## Density of RbNaLi2Cl6 (Pmm2) as a function of pressure

We look for the pressure that brings the density of RbNaLi2Cl6 (Pmm2) to 2.71 g/cm³. A deviation of 0.02 g/cm³ is allowed. The method is PBEsol, in GPAW. Runs are possible only at 0, 1.5, 3 and 4.5 GPa.

At 0 GPa, the first run gives 2.41 g/cm³. The result is too low. Recall that pressure raises the density. We therefore try 3 GPa and get 2.70 g/cm³. That is close enough. The search took two runs.